### Finding a target ionisation energy among films that contain magnesium

The aim is to find, among 13 films that contain magnesium, one with an ionisation energy of 8.0 eV, within 0.2 eV. Candidates are calculated one by one with PBE in GPAW.

Earlier calculations give the band gap of each candidate:

| candidate | crystal structure | film | band gap (eV) |
|---|---|---|---|
| Mg3TeSeS(11-20) | P3m1 | 6.4 Å | 2.328 |
| KMgSb(100) | P4/nmm | 14.5 Å | 1.006 |
| SrMg2N2(11-20) | P-3m1 | 3.6 Å | 0.505 |
| MgF2(100) | rutile | 11.7 Å | 6.420 |
| MgSnAs2(110) | I-42d | 4.3 Å | 1.263 |
| MgZnF4(010) | Cmmm | 13.5 Å | 3.942 |
| Mg5ZnO6(10-10) | P31m | 14.9 Å | 2.768 |
| MgSiSb2(010) | Pna2_1 | 13.5 Å | 0.795 |
| MgSe(110) | zinc blende | 4.2 Å | 3.092 |
| Mg2ZnCdO4(110) | P4mm | 8.9 Å | 1.082 |
| MgZn2O3(010) | Imm2 | 19.6 Å | 1.492 |
| Mg3Cd3Te2SeS3(10-10) | P31m | 6.5 Å | 2.116 |
| MgTa2O6(001) | P4_2/mnm | 13.9 Å | 2.779 |

Among films that contain magnesium, a larger band gap mostly goes with a higher ionisation energy, according to earlier results. The search uses this. The search starts with MgTa2O6(001), which gives 7.5 eV. The result falls short of the target. Next is a crystal with a larger band gap, MgSe(110) (3.092 eV), which gives 6.4 eV. Contrary to the rule of thumb, MgSe(110) is further from the target than the previous candidate. The band gap is not the only factor. Since the value is below the target, a candidate with a larger band gap follows: MgZnF4(010), at 3.942 eV. Result: 8.1 eV. This is the crystal sought, and the search ends.